**Candidate search for a given minimum optical phonon frequency among crystals of space group Pbcn that contain oxygen**

Search among 10 crystals of space group Pbcn that contain oxygen for a minimum optical phonon frequency of 344 cm⁻¹, within 6 cm⁻¹. Method: PBEsol in the unnamed plane-wave code, one candidate per run.

Candidates, with mean atomic mass as already known:

```
candidate  mean atomic mass (u)
In2O3                        56
TaAlO4                       45
LaSbO4                       54
TiO2                         27
SnO2                         50
NbAlO4                       31
ZnTe2O5                      50
GeO2                         35
HfO2                         70
SiO2                         20
```

For crystals of space group Pbcn that contain oxygen, earlier results indicate that minimum optical phonon frequencies mostly fall as mean atomic masses rise. Candidates are chosen accordingly.

Starting with TiO2, the calculation gives 145 cm⁻¹. Below target. SiO2, whose mean atomic mass is lower at 20 u, gives 343 cm⁻¹. This crystal matches the target of 344 cm⁻¹. The search ends after two runs.